This search looks for the biaxial strain in the (001) plane at which the volume per atom of ZnHgS2 (Cm) comes to 23.159 Å³, within 0.030 Å³, using PBE in VASP 6.6.1. We can run calculations only at -0.8, 0, +0.8 and +1.6 %.

The search begins at 0 %, with a result of 23.327 Å³.

Because stretching a crystal usually gives it more volume, a result that is too high points to −0.8 % as the next setting. That run gives 23.155 Å³. The result matches the target of 23.159 Å³ within the tolerance, and the search stops after two runs.